**Which strain along [010] under uniaxial stress gives BaZr2PbO6 (Pmm2) the wanted volume per atom**

The goal is the strain along [010] under uniaxial stress that brings the volume per atom of BaZr2PbO6 (Pmm2) to 14.506 Å³, with a tolerance of 0.007 Å³. The runs use PBEsol in Quantum ESPRESSO. Only the settings -1, -0.5, 0, +0.5 and +1 % are available for runs.

The search begins at 0 %, with a result of 14.574 Å³.
Because stretching a crystal usually gives it more volume, a result that is too high points to -0.5 % as the next setting. That run gives 14.538 Å³.
A straight line through the two latest results meets the target near -0.94 %, so the next run uses -1 % and returns 14.503 Å³.
With the result inside the tolerance around the target of 14.506 Å³, the search finishes after three runs.